Which of 11 elemental crystals has a maximum zone-centre phonon frequency without LO shift of 113 cm⁻¹ within 7 cm⁻¹? To answer this, candidates were calculated one after another using vdW-DF-cx as implemented in SIESTA 5.4.2. The following table lists, for each candidate, the volume per atom established in earlier calculations.

| candidate | structure | volume per atom (Å³) |
|---|---|---|
| Mg | hcp | 22.88 |
| Cu | hcp | 11.49 |
| Ru | P6_3/mmc | 13.51 |
| Rh | P6_3/mmc | 13.71 |
| In | I4_1/amd | 27.53 |
| Cd | hcp | 20.99 |
| Sn | I4_1/amd | 27.95 |
| Co | P6_3/mmc | 10.52 |
| In | hcp | 26.68 |
| Tl | hcp | 29.72 |
| Au | hcp | 17.64 |

The choice of the next candidate draws on earlier results for elemental crystals, in which a larger volume per atom was mostly accompanied by a lower maximum zone-centre phonon frequency without LO shift.

The first calculation, for Rh, yields a maximum zone-centre phonon frequency without LO shift of 247 cm⁻¹.

The value lies above the target. The next candidate, In (hcp), has a larger volume per atom of 26.68 Å³ and yields 111 cm⁻¹.

This crystal meets the requirement, and no further candidates were examined.